Here we search for a minimum direct gap of 4.285 eV, within 0.100 eV, among 12 crystals that contain hydrogen. Candidates are calculated one at a time with LDA in Quantum ESPRESSO. The atomic positions and cell shapes were relaxed with r2SCAN+D3(BJ) first. For every candidate, the mean atomic mass is known in advance. Here are the values:

| candidate | structure | mean atomic mass (u) |
|---|---|---|
| H5C7 | P2_1 | 7.43 |
| H2C7S6 | P-1 | 18.56 |
| LiHO | P4/nmm | 7.98 |
| ScHO2 | P2_1/m | 19.49 |
| Mg3H4O5 | P-3m1 | 13.08 |
| HC5SIO | P2_1/c | 26.22 |
| HO | P4_12_12 | 8.50 |
| PH2SeC8F3 | P-1 | 17.67 |
| PTeH2C8F3 | P-1 | 20.91 |
| H2O | I4_1/amd | 6.00 |
| ScHO2 | Cmc2_1 | 19.49 |
| HSe | P4_12_12 | 39.99 |

We pick candidates with one trend in mind. In earlier results for crystals that contain hydrogen, a higher mean atomic mass mostly came with a smaller minimum direct gap. For H2C7S6, our first candidate, the calculation gives 0.922 eV. Too low. Next is H2O, whose mean atomic mass is lower, at 6.00 u. Its result is 5.668 eV. Fitting a straight line through the last two results, the target lies near a mean atomic mass of 9.66 u. So we try HO, with a mean atomic mass of 8.50 u, and obtain 4.322 eV. We are within the tolerance now, so the search stops here with this crystal after three runs.